Pressure as a control parameter for the volume per atom of Y2MnFeO6 (P-6m2)

The pressure at which the volume per atom of Y2MnFeO6 (P-6m2) reaches 11.870 Å³, within 0.050 Å³, was determined from PET-OMat-S calculations performed with UPET. The available settings are restricted to 0, 4, 8 and 16 GPa.

The search was started at 0 GPa, where 12.915 Å³ was found. The value obtained so far was too high. Since pressure lowers the volume per atom, the search moved to 8 GPa, which gave 12.323 Å³. Linear estimation from the last two runs gives approximately 14.1 GPa. The calculation was therefore performed at 16 GPa, the nearest setting available, and gave 11.846 Å³. This is within the tolerance, and the search was therefore ended.

A complete list of the runs, given in the order of execution, is provided in the table below.

| pressure (GPa) | volume per atom (Å³) |
|---|---|
| 0 | 12.915 |
| 8 | 12.323 |
| 16 | 11.846 |